To identify a crystal with a band gap of 5.782 eV (tolerance 0.100 eV) among 10 crystals that contain silicon, PBE calculations were run in VASP for one candidate at a time. Before the properties were calculated, each structure had been relaxed at the PBEsol level. The mean atomic mass was already known for every candidate and is listed below.

| candidate | mean atomic mass (u) |
|---|---|
| TiWSi4 (F222) | 57.3 |
| Si2SnO6 (C2) | 30.1 |
| SnSiO4 (C2) | 35.1 |
| Cr3Mo3Si2 (R32) | 62.5 |
| SiO2 (P3_221) | 20.0 |
| SiGeSn2O8 (Cmm2) | 38.8 |
| HfSi2GeO8 (I-4m2) | 36.3 |
| La4MnFe3Si4 (I-42m) | 74.2 |
| CoNiSi2 (P4/mmm) | 43.4 |
| NbSi3Ge2C2 (Amm2) | 43.3 |

Earlier results for crystals that contain silicon had shown a tendency for those with a higher mean atomic mass to have a smaller band gap, and the search made use of this.

The search began with Si2SnO6, which gave 3.407 eV.

As the last result was too low, the search moved to a lower mean atomic mass and took SiO2 (20.0 u), giving 5.827 eV.

This value agreed with the target of 5.782 eV within the tolerance, and the crystal was taken as the one sought.